Controlling the volume per atom of Ba2TiSnO6 (Fm-3m) with the strain along [110] under uniaxial stress

To find the strain along [110] under uniaxial stress at which Ba2TiSnO6 (Fm-3m) has a volume per atom of 13.004 Å³ (within 0.010 Å³), I ran PBEsol calculations in GPAW. Calculations can only be done at -4.5, -3, -1.5 and 0 %.

The first run is at 0 % and gives 13.302 Å³.

So far the value is too high. The next setting follows from the fact that stretching a crystal usually gives it more volume, which points to -1.5 %. Its result is 13.199 Å³.

Linearly, the last two runs point to about -4.3 %. The nearest setting is -4.5 %, and the calculation there gives 13.005 Å³.

That result is within the tolerance of the target, which ends the search.